Screening crystals that contain arsenic for a crystal with a given estimated Vickers hardness

Among 14 crystals that contain arsenic, we look for one with an estimated Vickers hardness of 12.2 GPa, to within 0.1 GPa. Calculations use PET-MAD-S 1.6 in UPET 0.3.1, one candidate per run. Earlier calculations give the following values of mean nearest-neighbour distance for the candidates:

| candidate | structure | mean nearest-neighbour distance (Å) |
|---|---|---|
| Ga3InSb2As2 | Fmm2 | 2.55 |
| Al2InAsP2 | P3m1 | 2.42 |
| Al4AsP3 | P-4m2 | 2.39 |
| Al2Ga2SbAs3 | R3m | 2.48 |
| AlGa5As3P3 | Pm | 2.40 |
| Al3Ga3AsN5 | P3m1 | 1.95 |
| Ga4SbAs3 | P-43m | 2.50 |
| Al6Sb2AsP3 | Pm | 2.44 |
| In7Sb2As4P | R3m | 2.65 |
| GaIn3Sb2As2 | Fmm2 | 2.60 |
| Al5Sb3As2 | R3m | 2.55 |
| Al2InAs2P | I-4m2 | 2.46 |
| Al6Sb5As | Cm | 2.61 |
| In5SbAs3P | Cm | 2.63 |

The choice is guided by earlier results for crystals that contain arsenic, where a larger mean nearest-neighbour distance mostly went along with a lower estimated Vickers hardness.

For Al5Sb3As2, the first crystal calculated, the estimated Vickers hardness is 4.7 GPa. Because the result is too low, Al3Ga3AsN5 is calculated next. Its mean nearest-neighbour distance of 1.95 Å is smaller, and it yields 12.2 GPa. The result is close enough to 12.2 GPa, so we have found the crystal we were after.